So for TiTaAl3Co (Amm2), we're looking for the biaxial strain in the (010) plane where the volume per atom comes out at 15.08 Å³, within 0.02 Å³. The runs are vdW-DF-cx, done in SIESTA 5.4.2. The choices are 0, +0.75, +1.5 and +2.25 %. Those are the only settings we can run.

Start with 0 %. It comes out at 14.77 Å³.

The last value was too low. We know stretching a crystal usually gives it more volume. That tells us the side to search. +1.5 % is next, and it gives 14.98 Å³.

Draw a straight line through the last two runs. It hits the target at about +2.21 %. The nearest setting we can use is +2.25 %. There we get 15.09 Å³.

That is inside the tolerance. We end the search after three runs.